Search over biaxial strain in the (001) plane for TiPtSi (Pnma). Goal: density = 9.82 g/cm³ within 0.02 g/cm³. Runs: MACE-MPA-0, MACE. Runs are available only at 0, +1, +2 and +3 %.

Initial setting 0 %, result 9.98 g/cm³. Because stretching a crystal usually lowers its density, a value that is too high calls for a step toward +2 %. Run at +2 %: 9.74 g/cm³. A line through the last two results gives about +1.3 %. Nearest setting is +1 %, result 9.86 g/cm³. Neither +1 % nor +2 % gives a value within tolerance, although the target of 9.82 g/cm³ lies between the two results and no setting exists between them. +1 % is nearer, at 9.86 g/cm³. Interpolated setting for the target: about +1.3 %.